### Looking among crystals of three elements for a given maximum zone-centre phonon frequency without LO shift

Among 10 crystals of three elements, we look for one with a maximum zone-centre phonon frequency without LO shift of 229.76 cm⁻¹, to within 10.00 cm⁻¹. Each candidate is calculated in turn with PET-OMAD-S, using UPET 0.3.1.

Before choosing, we list the mean nearest-neighbour distance of each candidate, which earlier calculations have already provided.

| candidate | mean nearest-neighbour distance (Å) |
|---|---|
| VMoSe5 (I4mm) | 2.31 |
| Sr3Hf3Al16 (C2/m) | 2.73 |
| Na3LiS4 (P-6m2) | 2.48 |
| ZrSi5N8 (Pm) | 1.75 |
| Sc5PN4 (C2/m) | 2.21 |
| Mg5Te3Se2 (C2/m) | 2.77 |
| LiZrPt2 (Heusler) | 2.74 |
| NbCu3Te4 (I-42m) | 2.57 |
| NbAlRu2 (P4/mmm) | 2.64 |
| LaAlGe (P-6m2) | 2.75 |

We are guided by earlier results for crystals of three elements, in which those with a larger mean nearest-neighbour distance mostly show a lower maximum zone-centre phonon frequency without LO shift.

Our first choice is ZrSi5N8. The result is 1080.96 cm⁻¹.

We are above the target, so we move to a larger mean nearest-neighbour distance and take Mg5Te3Se2 (2.77 Å). The result is 223.19 cm⁻¹.

That matches the target of 229.76 cm⁻¹, so this crystal is the one sought.